From 9 films that contain cadmium, a crystal is to be identified whose surface energy is 0.42 J/m², within 0.01 J/m². The surface energy is obtained one candidate at a time from PBE+D3 calculations in SIESTA. Earlier calculations provide the mean nearest-neighbour distance for every candidate, as shown below.

```
candidate,crystal structure,film,mean nearest-neighbour distance (Å)
ZnCdTeSe(11-20),R3m,8.6 Å,2.5600
Cd4SeS3(010),Cm,10.6 Å,2.5337
CdS(110),zinc blende,6.2 Å,2.5117
Cd2PI(11-20),R3m,6.5 Å,2.5845
CdHgSeS(11-20),R3m,4.2 Å,2.5429
MgZn3CdSe5(11-20),R3m,6.1 Å,2.4832
CdO(110),zinc blende,7.2 Å,2.1649
CdHgTeS(11-20),R3m,6.6 Å,2.6121
CdSO4(100),Pmn2_1,6.6 Å,1.6345
```

The choice is guided by earlier results for films that contain cadmium: where the mean nearest-neighbour distance is larger, the surface energy mostly takes a smaller value. The first candidate is CdS(110), whose surface energy comes out as 0.65 J/m². The result lies above the target. The next choice is therefore CdHgTeS(11-20), whose mean nearest-neighbour distance of 2.6121 Å is larger. Its result is 0.38 J/m². The last two results, joined by a straight line, point to a mean nearest-neighbour distance of about 2.5972 Å. The nearest candidate left is Cd2PI(11-20) (2.5845 Å), which gives 0.42 J/m². The search is thus complete: this crystal meets the requirement within the tolerance.